### Selection by mean nearest-neighbour distance among crystals that contain cobalt

This entry records a search among 14 crystals that contain cobalt for one with a mean nearest-neighbour distance of 2.52 Å, to within 0.01 Å. Candidates are calculated one after another using LDA in GPAW.

The candidates and their known values of the mean atomic mass are listed below.

| candidate | structure | mean atomic mass (u) |
|---|---|---|
| Co3Au3Sn2 | R3m | 125.6 |
| TiCo4Mo | F-43m | 63.3 |
| CoNiSiGe | Pmn2_1 | 54.6 |
| CoRh | P4/mmm | 80.9 |
| Co3NiSi8 | Cmmm | 38.3 |
| AlCo3 | Cu3Au type | 50.9 |
| Sr2FeCoO6 | Fm-3m | 38.6 |
| TaCo2 | cubic Laves | 99.6 |
| Hf4CoIr3Sb4 | P-43m | 153.0 |
| HfCo2Ge | P4/mmm | 92.2 |
| Hf3Co3Si2Ge | P-6 | 93.5 |
| TiAl5Co | P4/mmm | 34.5 |
| Al3CoNiIr | P3m1 | 65.1 |
| ZrCo6Si4Ge2 | P3m1 | 54.0 |

Previous results for crystals that contain cobalt point to a common tendency, namely that a higher mean atomic mass mostly accompanies a larger mean nearest-neighbour distance. This informs the choice.

Starting with TiCo4Mo, the result was 2.42 Å. Too low. Following the rule of thumb, CoRh was chosen next for its higher mean atomic mass of 80.9 u, and it gave 2.52 Å. The result matches the target of 2.52 Å, so this is the crystal that was looked for. The search took two runs.